Target: a band gap of 5.89 eV for Si3N4 (P6_3/m), tolerance 0.01 eV. Variable: pressure. Calculations: HSE06@PBE in GPAW. Before these calculations, all structures had been relaxed with PBEsol. The set of permitted settings is 0, 4, 8 and 16 GPa. Runs outside this set are not possible.

The search starts at 4 GPa, which gives 5.84 eV. Since the result falls short of the target and a single point gives no direction, a probe at 16 GPa follows. It returns 5.99 eV.

The last two runs, joined by a straight line, give an estimate of about 8.0 GPa. The next run is at 8 GPa, the nearest setting available, and gives 5.89 eV. This is within tolerance of the target, and the search ends.